This search looks among 10 crystals that contain nitrogen for a formation energy of -0.70 eV/atom within 0.07 eV/atom. Candidates are taken one by one, and each is calculated with LDA in Quantum ESPRESSO. The following table collects the mean nearest-neighbour distance of the candidates, as obtained in earlier calculations.

| candidate | structure | mean nearest-neighbour distance (Å) |
|---|---|---|
| Ti2CN | R-3m | 2.1077 |
| WMoN2 | Pmm2 | 2.1494 |
| Hf3CN | R-3 | 2.2214 |
| Ge5SnN8 | R-3m | 1.9297 |
| YScN2 | Cm | 2.2721 |
| GaN | rock salt | 2.0927 |
| Al2GaIn3N6 | P31m | 1.9443 |
| ZrTiN2 | P3m1 | 2.1618 |
| TiTaPN | I-4m2 | 2.1267 |
| Sc3InN | Pm-3m | 2.3651 |

We can use a trend from earlier results for crystals that contain nitrogen: those with a larger mean nearest-neighbour distance mostly show a lower formation energy. YScN2 is the first candidate. Its result is -2.16 eV/atom. This is too low, so we move to a crystal with a smaller mean nearest-neighbour distance: Al2GaIn3N6, with 1.9443 Å. It gives -0.71 eV/atom. With this result inside the tolerance, the search stops here, after two runs.